This memo describes a search among 9 crystals that contain chromium for one with a bulk modulus of 53.3 GPa, within 0.9 GPa. Candidates are calculated one by one with rVV10 in the unnamed plane-wave code.

For each candidate, the formation energy is already known from previous calculations and is listed below.

```
candidate,formation energy (eV/atom)
CrW2MoO12 (Cm),-2.0669
CrCoCuS4 (P222),-0.5222
VCrTe4 (P-3m1),-0.1830
Cr2SiGeSe6 (R3),-0.3877
CrCo2S4 (P-42m),-0.5739
CrMo3Se4S4 (P3m1),-0.7132
Cr2SiGeTe6 (R3),-0.1136
CrCu2S4 (P-42m),-0.4838
Cr2SiGeS6 (R3),-0.6503
```

The selection relies on a trend seen in earlier results for crystals that contain chromium: those with a higher formation energy mostly have a lower bulk modulus.

A first calculation, for CrCoCuS4, gives 31.6 GPa.

To raise the result, the next crystal has a lower formation energy: CrMo3Se4S4, at −0.7132 eV/atom. Its calculation gives 53.1 GPa.

The crystal sought has thus been found after two runs.